For TiFe (CsCl type), the aim is a net spin moment per atom of 0.196 μB, within 0.010 μB, and the share of Fe replaced by Co needed for it is sought through calculations with PBEsol in GPAW 26.7.0. Runs could be performed at 25, 50, 75 and 100 % and at no other settings.

The first run, at 100 %, gives 0.345 μB. With the first run placed at the extreme end of the range and its result too high, the search could only move in one direction. 50 % was therefore tried next, giving 0.194 μB.

Since this is within the tolerance of the target value, the search was complete after two runs. By interpolation, the value would be exactly 0.196 μB at about 50.7 %.